Matching a target effective hole mass within a set of crystals that contain silicon

Target: an effective hole mass of 0.627 mₑ, within 0.100 mₑ, among 11 crystals that contain silicon. Each candidate is calculated in turn with PBEsol in VASP 6.6.1.

Known minimum direct gap of the candidates, from previous calculations:

| candidate | structure | minimum direct gap (eV) |
|---|---|---|
| MgCuAgSiS4 | I-4 | 1.5 |
| SiGe2 | Imma | 0.3 |
| Si2GeSnSe8 | P2 | 1.2 |
| TiSiC2 | R3m | 1.4 |
| MgSiSb2 | Pna2_1 | 1.0 |
| InSiP | R3m | 0.8 |
| ZrSiO4 | Pmmm | 1.4 |
| Li4SiO4 | Cmcm | 5.3 |
| VInSi2O8 | I-4m2 | 1.2 |
| SiGe2 | Imm2 | 1.0 |
| Mg4SiGeO8 | P3m1 | 3.9 |

Among crystals that contain silicon, a larger minimum direct gap has mostly gone with a larger effective hole mass in earlier results. The choice is guided by this.

The first candidate is SiGe2 (Imm2), with an effective hole mass of 0.113 mₑ.

Below target, so the next candidate has a larger minimum direct gap: MgCuAgSiS4 at 1.5 eV, giving 0.584 mₑ.

This crystal meets the target. The search was completed in two runs.